**Crystals of space group Pmn2_1: locating a crystal with a chosen formation energy**

The goal is a formation energy of -1.230 eV/atom, within 0.060 eV/atom. We test 9 crystals of space group Pmn2_1 one by one, using r2SCAN+rVV10 in the unnamed code. For each candidate, the volume per atom is known from earlier calculations. The values are as follows.

| candidate | volume per atom (Å³) |
|---|---|
| PtSnSb | 23.2 |
| HgSO4 | 12.6 |
| CdSO4 | 12.0 |
| CuSnSb | 22.4 |
| RuTeSe | 20.5 |
| NiSnSb | 20.5 |
| InHO2 | 9.9 |
| WMoO6 | 12.3 |
| PbSO4 | 14.5 |

This trend holds for crystals of space group Pmn2_1 in earlier results: a larger volume per atom mostly means a higher formation energy. It guides the next choice.

1. First, InHO2: the formation energy is -1.629 eV/atom.
2. Since this is too low, a crystal with a larger volume per atom is taken next: HgSO4, with a volume per atom of 12.6 Å³, which gives -1.208 eV/atom.

This crystal matches the target of -1.230 eV/atom. No further candidates are needed.